Which of 13 crystals that contain lanthanum has a mean nearest-neighbour distance of 1.6044 Å, within 0.0500 Å? We calculate the mean nearest-neighbour distance one candidate at a time with PBE in VASP 6.6.1.

The table lists the known mean atomic mass of every candidate.

| candidate | structure | mean atomic mass (u) |
|---|---|---|
| CaLa4HgSe8 | I-4 | 102.01 |
| LaNi2Si2 | I4/mmm | 62.49 |
| BaLaMn2Sb4 | I4mm | 109.14 |
| Ca3LaPb8 | P-4m2 | 159.73 |
| LaPb2BiO6 | P4/mmm | 85.83 |
| Ba2LaTaO6 | Fm-3m | 69.05 |
| NaLaSbI | P4/mmm | 102.64 |
| LaNO4 | I4_1/amd | 36.15 |
| La2YScO6 | P-3m1 | 50.77 |
| La6LuYO12 | R-3 | 64.47 |
| La4Ti3O12 | R-3 | 46.91 |
| LaAl3Hg | I4mm | 84.09 |
| LaNiHgSi | Cmmm | 106.57 |

Earlier results show a trend for crystals that contain lanthanum. A higher mean atomic mass usually comes with a larger mean nearest-neighbour distance. We choose candidates with this in mind. We start with NaLaSbI, which gives 3.2420 Å. This is too high, so we pick a crystal with a lower mean atomic mass: LaNO4, at 36.15 u. It gives 1.5720 Å. This crystal fits, and the search is done after two runs.